Task: among 14 crystals that contain carbon, find one with a density of 3.81 g/cm³, within 0.30 g/cm³. Method: PET-OMAD-S. Program: UPET 0.3.1. One candidate per run. Known mean atomic mass of the candidates:

| candidate | structure | mean atomic mass (u) |
|---|---|---|
| Si3C | R3 | 24.07 |
| Ta2NbC3 | P-3m1 | 81.81 |
| NbVC2 | P4/mmm | 41.97 |
| SiSnC2 | P6_3mc | 42.70 |
| TaNb4C5 | C2/m | 61.26 |
| SrAl2C2 | P-3m1 | 33.12 |
| ZnCdC4S4N4 | I-4 | 29.29 |
| Si3GeC2 | C222 | 30.15 |
| Zr4WC5 | R-3m | 60.88 |
| GeSn6C5 | Pmm2 | 70.41 |
| V4AsPC2 | P-3m1 | 41.71 |
| Zr2CN | Imma | 52.12 |
| Zr2Si3Sn2C3 | P3m1 | 54.02 |
| TaNbC2 | Pm | 74.47 |

Guide for the search: in earlier results for crystals that contain carbon, the density is mostly higher where the mean atomic mass is higher.

First candidate: NbVC2. Its density comes out at 6.96 g/cm³. The result is too high. Next is a crystal with a lower mean atomic mass: ZnCdC4S4N4, with 29.29 u. It gives 2.39 g/cm³. A straight line through the last two results puts the target at a mean atomic mass of about 33.23 u. Closest among those left is SrAl2C2 (33.12 u), which gives 3.94 g/cm³. It meets the target of 3.81 g/cm³ within the tolerance. The search stops after three runs.